# A wanted band gap among crystals that contain indium: work so far

The question is which of 14 crystals that contain indium has a band gap of 2.813 eV, within 0.080 eV. I answer it by calculating the candidates one after another with G0W0@PBE in VASP. I did not relax the structures in this step. They come from an earlier relaxation with PBEsol.

The mean atomic mass of each candidate is already known and is listed below.

\begin{tabular}{lr}
\hline
candidate & mean atomic mass (u) \\
\hline
In2AsP (P3m1) & 84 \\
Al2GaInN4 (P2/m) & 37 \\
Al2InP3 (P3m1) & 44 \\
GaInN2 (R-3m) & 53 \\
ScAlGaInN4 (Pm) & 39 \\
Ga2InP3 (Cm) & 58 \\
Sc2AlInN4 (P2/m) & 36 \\
Al2GaInP4 (R3m) & 45 \\
RbInTe2 (I4/mcm) & 114 \\
GaInS3 (R32) & 56 \\
Al3InAs2P2 (Fmm2) & 51 \\
ScInSi2O7 (C2) & 30 \\
Al2GaInN4 (P-42m) & 37 \\
YSc2InN4 (I-4m2) & 44 \\
\hline
\end{tabular}

For crystals that contain indium, the band gap is mostly smaller where the mean atomic mass is higher, according to earlier results. This guided my choice.

The first calculation, for Ga2InP3, gives 1.820 eV. The value is too low. So the next pick is ScAlGaInN4, whose mean atomic mass is lower, at 39 u. It gives 2.771 eV. This crystal is the one that matches the target of 2.813 eV, so the search is complete.